## Finding the pressure that gives HfB2 (P6/mmm) the mean nearest-neighbour distance we want

At what pressure does the mean nearest-neighbour distance of HfB2 (P6/mmm) reach 2.0375 Å, to within 0.0010 Å? In this example we answer that question with PBEsol calculations in Quantum ESPRESSO. We are limited to a fixed set of settings here, namely 0, 2.5, 5 and 10 GPa, so no other values can be chosen.

The first run, at 2.5 GPa, gives 2.0307 Å.
So far the value is too low. Since pressure usually brings the atoms closer together, the next setting to try is 0 GPa, which gives 2.0368 Å.
This lies within the tolerance, so the search is finished after two runs.